This record follows a search for the share of Co replaced by Fe that brings the lattice parameter c of CoSn (P6/mmm) to 4.4452 Å, within 0.0100 Å. All runs used PET-OMat-S in UPET 0.3.1. Keep in mind that runs exist for 0, 33.3, 66.7 and 100 % only.

The search begins with a run at 0 %. The result is 4.2403 Å. With the first run at the edge of the range and its value too low, there is just one direction left. We continue with 66.7 % and obtain 4.3662 Å. The step helped but did not reach the target, so we continue in the same direction to 100 %. The result is 4.4449 Å. This is within the tolerance, so the search stops here.